There are 14 crystals of space group P-3m1 to choose from. The aim is a volume per atom of 17.93 Å³, within 0.50 Å³. Candidates are calculated one after the other with r2SCAN in the unnamed plane-wave code. For every candidate, the mean atomic mass is already known. The table lists it.

```
candidate     mean atomic mass (u)
TaVC2                        63.98
HgPb2SeS2                   126.35
Ni2SnBi                     111.27
LiAgB2C2                     26.74
GaAg9Sn2                    106.50
Ti3Ta3Cu2Ru4                101.49
Lu2Ge2O5                     63.91
La2LuAl3O9                   45.18
Al3Ni2Ru                     49.90
MgCdSe2                      73.66
Co2PdSi6                     43.64
ScAlAg2O4                    43.96
Al3Cu2                       41.61
HfWC2                        96.59
```

For crystals of space group P-3m1, earlier results indicate that the mean atomic mass and the volume per atom tend to rise together. This informs which candidate to try.

We begin with La2LuAl3O9. The result is 10.50 Å³.

The value is too low. A higher mean atomic mass is called for, so Ti3Ta3Cu2Ru4 comes next (101.49 u). The result is 14.92 Å³.

This is too low. The next candidate should have a higher mean atomic mass. We take HgPb2SeS2, with a mean atomic mass of 126.35 u. It gives 25.49 Å³.

The last two results define a straight line. It reaches the target at a mean atomic mass of about 108.57 u. Among those left, GaAg9Sn2 is closest, at 106.50 u, and gives 18.27 Å³.

This crystal meets the requirement, and the search ends.